**Matching a wanted effective hole mass among crystals that contain strontium**

The goal is a crystal with an effective hole mass of 0.64 mₑ, within 0.03 mₑ, from a pool of 10 crystals that contain strontium. Calculations with PBEsol, run in Quantum ESPRESSO, check the candidates one by one.

From earlier calculations, the band gap of each candidate is already known:

| candidate | structure | band gap (eV) |
|---|---|---|
| Sr2MoPbO6 | Fm-3m | 0.3 |
| SrWSe4 | I4_1/a | 0.6 |
| Sr4Se3S | Pm-3m | 2.1 |
| SrLi4Se2Cl2 | P4/mmm | 2.9 |
| SrHf2PbSe6 | Amm2 | 0.5 |
| SrZnSO | Cmcm | 2.3 |
| BaSrZn2S2O2 | Amm2 | 2.2 |
| SrHf2PbO6 | Amm2 | 3.4 |
| SrHf2PbS6 | Amm2 | 1.0 |
| SrAlGeH | P3m1 | 0.5 |

Within crystals that contain strontium, earlier results link a larger band gap to a larger effective hole mass in most cases. That link steers the choice.

First up is SrLi4Se2Cl2, which gives 1.05 mₑ. Since the result is too high, the search turns to SrHf2PbS6, whose band gap is smaller at 1.0 eV. Its result is 0.41 mₑ. The value falls short, which calls for a larger band gap. Next comes BaSrZn2S2O2, with 2.2 eV, and it yields 0.64 mₑ. That matches the target of 0.64 mₑ within the tolerance, so the search ends with this crystal.